Which of 14 crystals of space group I4/mmm reaches a density of 6.6 g/cm³, to within 0.3 g/cm³? Candidates are calculated in turn with LDA in VASP. The mean atomic mass of each candidate is already known and listed below.

| candidate | mean atomic mass (u) |
|---|---|
| BaF3 | 48.58 |
| PbC2 | 77.07 |
| Ti2Ag | 67.87 |
| NbAl3 | 43.46 |
| Rb | 85.47 |
| WSi2 | 80.00 |
| NbH | 46.96 |
| Ga3Sb | 82.73 |
| Br | 79.90 |
| Na | 22.99 |
| Cd3Pd | 110.91 |
| Sc | 44.96 |
| SrC2 | 37.21 |
| Al2Ru | 51.68 |

Earlier results for crystals of space group I4/mmm show that those with a higher mean atomic mass mostly have a higher density, and this guides the choice of candidates.

The search opens with PbC2, at 7.3 g/cm³.

A value that is too high calls for a lower mean atomic mass, so Ti2Ag, whose mean atomic mass is 67.87 u, is calculated next, giving 7.0 g/cm³.

From a linear estimate, the target should correspond to a mean atomic mass of about 55.60 u. Next is Al2Ru, whose mean atomic mass of 51.68 u is nearest to that, giving 6.4 g/cm³.

This crystal meets the target of 6.6 g/cm³, so the search ends after three runs.